Finding the biaxial strain in the (001) plane that gives Si5GeN8 (Pm) a chosen minimum direct gap

At what biaxial strain in the (001) plane does Si5GeN8 (Pm) reach a minimum direct gap of 4.25 eV, to within 0.02 eV? Calculations with PBE in CP2K 2026.2 answer this. The runs are restricted to -1.5, -0.75, 0, +0.75 and +1.5 %. No other settings can be used.

A first calculation at 0 % yields 4.17 eV. Too low, then, and with one run there is no telling which direction helps. A run at +0.75 % follows and yields 4.07 eV. From a straight line through the last two runs, the target should lie near -0.60 %. A run at -0.75 %, the nearest setting on offer, gives 4.25 eV. That is close enough to the target of 4.25 eV, and the search stops after three runs.